# Finding the biaxial strain in the (001) plane that gives GeSnO4 (Cmmm) a target density

The goal is a density of 6.81 g/cm³, within 0.02 g/cm³, for GeSnO4 (Cmmm), and the setting we vary is the biaxial strain in the (001) plane. All runs use rigid-ion Morse in LAMMPS. Only the settings -2, -1, 0, +1 and +2 % are available for runs, so the search is limited to these.

Starting from 0 %, the result is 6.64 g/cm³. Our current value is too low. Physics points the way here: stretching a crystal usually lowers its density. Following that, we moved to -1 % and obtained 6.73 g/cm³. A linear estimate based on the last two runs suggests about -1.9 %, so the next run is at -2 %, which comes out at 6.82 g/cm³. That is close enough to the target of 6.81 g/cm³, and no further runs are needed.